Question: at which strain along [0001] under uniaxial stress does the density of WC (WC type) reach 16.004 g/cm³, within 0.020 g/cm³? Calculations with PBEsol in VASP answer it. The accessible settings are limited to -2.4, -1.2, 0, +1.2 and +2.4 %.

First run: 0 %, giving 15.760 g/cm³.

The result so far is too low. As stretching a crystal usually lowers its density, the search moves to -2.4 %, which yields 15.992 g/cm³. That is within the tolerance. The search stops here, after two runs.